Finding the share of Si replaced by Sn at which Si (diamond) reaches a target volume per atom

The aim is to find the share of Si replaced by Sn at which Si (diamond) has a volume per atom of 20.514 Å³, within 0.700 Å³. Each run is a PBE calculation in the unnamed code. Only the settings 0, 12.5, 62.5, 75 and 100 % are available for runs.

Run 1, at 12.5 %: 22.110 Å³.

This is above the target. One run does not show which way to go, so a second run is made at 75 %. It gives 32.148 Å³.

A straight line through the last two runs reaches the target at about 3 %. The nearest available setting is 0 %, which gives 20.461 Å³.

That meets the target of 20.514 Å³. Search complete.